The task: find the thickness of a film with (001) faces at which the band gap of NaBF4 (Cmcm) comes to 7.92 eV, within 0.01 eV. The runs use PBE+D3(BJ) in CP2K 2026.2. Before these calculations, the crystal structures had been relaxed with another method, r2SCAN. Each run must use one of the listed settings. These are 3.5, 6.9, 10.4 and 13.8 Å.

First try: 6.9 Å. This gives 7.83 eV. This falls short of the target. A single point cannot show the way. At 3.5 Å, the second run gives 7.52 eV. The change went the wrong way. So the next run is at 13.8 Å. The result is 7.92 eV. Close enough. The target of 7.92 eV is reached, and the search ends after three runs.